## Pressure and the density of Si2GeO6 (C222)

The goal is the pressure at which Si2GeO6 (C222) has a density of 4.228 g/cm³, to within 0.070 g/cm³. Runs use PBEsol in Quantum ESPRESSO 7.5. Only the settings 0, 5, 10 and 20 GPa are available for runs.

The search begins at 0 GPa, with a result of 2.832 g/cm³. The value so far is too low. Since pressure raises the density, the next setting is 10 GPa, which gives 3.079 g/cm³. This moves toward the target without reaching it. Going on to 20 GPa gives 4.227 g/cm³. The result lies within the tolerance, and the search ends after three runs.